The task: find the thickness of a film with (010) faces at which Al2GaInSbAs3 (Cm) has an ionisation energy of 5.299 eV, give or take 0.005 eV. Calculations with r2SCAN, run in the unnamed plane-wave code, will answer it. For this question, the allowed settings are 4.2, 6.2, 8.3 and 10.4 Å. A run at any other setting is not possible.

Our first try is at 8.3 Å, and it gives 5.288 eV. This value is below the target, and one point alone does not show the direction to move. A second run at 10.4 Å gives 5.248 eV. That moved away from the target. We therefore switch to the other side and try 4.2 Å, which gives 5.537 eV. Because the target sits between the values at 4.2 Å and 8.3 Å, the next setting is 6.2 Å, which yields 5.301 eV. This result is close enough to the target of 5.299 eV, and the search stops here after four runs.